We searched for the strain along [001] under uniaxial stress that brought the volume per atom of BaHf2PbO6 (Pmm2) to 14.63 Å³, within 0.01 Å³, using MACE-MPA-0+D3(BJ) calculations performed with MACE. The grid of settings comprised 0, +0.8, +1.6 and +2.4 % only.

At 0 %, the initial calculation yielded 14.52 Å³. The run so far had given a value that was too low. The next setting, +1.6 %, was taken on the side indicated because stretching a crystal usually gives it more volume. It yielded 14.63 Å³. The value was within the tolerance, and the search was complete after two runs.